# Search for a target mean nearest-neighbour distance among crystals of space group P-3m1

Among 10 crystals of space group P-3m1, I want the one whose mean nearest-neighbour distance comes to 3.15 Å within 0.02 Å. The mean nearest-neighbour distance is calculated with r2SCAN in the unnamed code, candidate by candidate. Known mean atomic mass of each candidate:

| candidate | mean atomic mass (u) |
|---|---|
| CaZn2P2 | 46.56 |
| Al3Ir2 | 93.08 |
| ZrNb2C3 | 52.18 |
| Pb3Te2S | 151.48 |
| In2CuAu | 122.54 |
| ZrPdTe4 | 118.01 |
| CaMg2N2 | 23.34 |
| TaWC2 | 97.20 |
| Zn2PbSe2S | 87.99 |
| Al3Ag2 | 59.34 |

Earlier results for crystals of space group P-3m1 show that those with a higher mean atomic mass mostly have a larger mean nearest-neighbour distance. I use this to choose the next candidate.

The first crystal I calculate is ZrNb2C3, with a mean nearest-neighbour distance of 2.26 Å.

Too low. I switch to a higher mean atomic mass, choosing Pb3Te2S at 151.48 u: 3.14 Å.

That is the one. I stop here.